The question was which of 9 crystals that contain nickel reaches a longitudinal speed of sound of 5.796 km/s within 0.070 km/s, and we answered it by calculating one candidate at a time with MACE-MPA-0 in MACE 0.3.16. For each candidate the mean atomic mass was known beforehand, as the table shows.

| candidate | mean atomic mass (u) |
|---|---|
| Al2Ni2Cu3Pt3 (Pm) | 94.72 |
| Al3NiCuRh (Amm2) | 51.02 |
| TiAlNiRu (P4mm) | 58.65 |
| Co6NiPd (Pmm2) | 64.84 |
| FeNiAu2 (P4/mmm) | 127.12 |
| CrFeNi3Pt3 (P-4m2) | 108.64 |
| BaTiNi2Sb2 (R3m) | 91.02 |
| Fe6Ni2As3P (Pm) | 59.02 |
| TiFeNi3Pt3 (P-4m2) | 108.13 |

Among crystals that contain nickel, a higher mean atomic mass has mostly gone with a lower longitudinal speed of sound in earlier results, and this guides which candidate to try.

Starting with BaTiNi2Sb2, we obtain 4.175 km/s.

Since the result is too low, we chose Al3NiCuRh, whose mean atomic mass is lower at 51.02 u, and obtained 5.920 km/s.

The last two results, taken on a straight line, call for a mean atomic mass near 53.86 u, and the best match remaining, TiAlNiRu with 58.65 u, gives 6.392 km/s.

With TiAlNiRu the value moved the wrong way, so the mean atomic mass is not the only factor at work, and we carried on with the remaining candidates. Since the result is too high, we chose Co6NiPd, whose mean atomic mass is higher at 64.84 u, and obtained 5.769 km/s.

With this the target of 5.796 km/s is met within the tolerance, and this crystal is the answer.